The question is which of 11 films that contain mercury has an electron affinity of 3.98 eV, within 0.03 eV. We calculate the electron affinity for one candidate at a time, with r2SCAN in the unnamed code. The following table gives, for each candidate, the band gap as found in earlier calculations.

```json
[
  {"candidate": "Zn2CdHg2Te5(010)", "crystal structure": "Imm2", "film": "6.7 Å", "band gap (eV)": 1.310},
  {"candidate": "Cd3Hg2Se2S3(11-20)", "crystal structure": "R3m", "film": "4.3 Å", "band gap (eV)": 1.913},
  {"candidate": "MgHgTe2(11-20)", "crystal structure": "R3m", "film": "9.2 Å", "band gap (eV)": 1.649},
  {"candidate": "CdHg2Se2S(100)", "crystal structure": "Cmc2_1", "film": "6.4 Å", "band gap (eV)": 1.806},
  {"candidate": "HgGeS(11-20)", "crystal structure": "P3m1", "film": "7.1 Å", "band gap (eV)": 1.365},
  {"candidate": "Ag2HgSiTe4(100)", "crystal structure": "I-42m", "film": "6.3 Å", "band gap (eV)": 1.220},
  {"candidate": "HgCdSe2(110)", "crystal structure": "Pmn2_1", "film": "11.4 Å", "band gap (eV)": 1.007},
  {"candidate": "Hg2Pb3Te5(11-20)", "crystal structure": "–", "film": "11 Å, Hg at the surface", "band gap (eV)": 0.634},
  {"candidate": "Zn4HgTe2Se3(11-20)", "crystal structure": "R3m", "film": "8.3 Å", "band gap (eV)": 1.754},
  {"candidate": "ZnCd2Hg3Te3S3(010)", "crystal structure": "Cm", "film": "19.5 Å", "band gap (eV)": 0.450},
  {"candidate": "ZnHgSe2(100)", "crystal structure": "Pna2_1", "film": "10.7 Å", "band gap (eV)": 1.197}
]
```

Among films that contain mercury, a larger band gap mostly goes with a smaller electron affinity, as earlier results show. We use this to choose which candidate to calculate.

We begin with Hg2Pb3Te5(11-20). Result: 4.38 eV. The result is above the target. We therefore choose a candidate with a larger band gap, namely ZnHgSe2(100) (1.197 eV), and obtain 4.55 eV. ZnHgSe2(100) does not follow the rule of thumb: its result lies further from the target. This shows that the band gap is not all that matters. The search continues. We are above the target and go to a larger band gap: the calculation for Cd3Hg2Se2S3(11-20), with a band gap of 1.913 eV, yields 3.96 eV. The search is complete: this is the crystal we were after, found after three runs.